### Finding the share of Cd replaced by Mn that gives CdSe (zinc blende) a target gap between filled and empty levels

Using PBEsol in GPAW, we looked for the share of Cd replaced by Mn at which the gap between filled and empty levels of CdSe (zinc blende) equals 0.185 eV to within 0.010 eV. Only the settings 0, 6.25, 12.5 and 25 % are available for runs, so the search is limited to these.

The first run, at 12.5 %, gives 0.214 eV.
That is above the target. To see which way the value moves, we also ran at 6.25 % and obtained 0.274 eV.
Since the last step took us further from the target, the next run is at 25 %, on the opposite side, and gives 0.142 eV.
The search ends without a setting that meets the tolerance. The target of 0.185 eV lies between the results for the neighbouring settings 12.5 % and 25 %, but neither comes close enough. The nearer of the two is 12.5 %, with 0.214 eV, and a straight line between the two results reaches the target at about 17.5 %.